The question was at which pressure the mean nearest-neighbour distance of Ce2ZrCoO6 (Fm-3m) would come to 2.0965 Å, with a tolerance of 0.0030 Å. Calculations with PBE in the unnamed code were used to answer it. Only the settings 0, 3, 6, 9 and 12 GPa were accessible to the calculations.

The search began with a run at 0 GPa and a result of 2.1157 Å. So far the value had been too high. It is established that pressure usually brings the atoms closer together, so 6 GPa was chosen for the next run, and it gave 2.0887 Å. A straight line through the last two runs reached the target at about 4.3 GPa. The nearest available setting was 3 GPa, which gave 2.1017 Å. Both 3 GPa and 6 GPa were run, and their results bracketed 2.0965 Å without either falling inside the tolerance. The nearer one was 3 GPa, which gave 2.1017 Å. Joining the two results by a straight line suggested that the target would be met at about 4.2 GPa.